To find the strain along [001] under uniaxial stress at which LuVO4 (I4_1/amd) has a minimum direct gap of 3.264 eV (within 0.005 eV), I ran a series of r2SCAN+D3(BJ)-ATM+SOC calculations with the unnamed code. Keep in mind that the available settings are limited to -1.2, 0, +1.2 and +2.4 %.

A first calculation at 0 % comes out at 3.326 eV. The result lies above the target, and a second run at −1.2 % is needed to see which way the value moves. It comes out at 3.360 eV.

Drawing a straight line through the two most recent points puts the target near +2.2 %, so the next run is at +2.4 %, the closest setting available, and it yields 3.262 eV. The result is within the tolerance, which ends the search after three runs.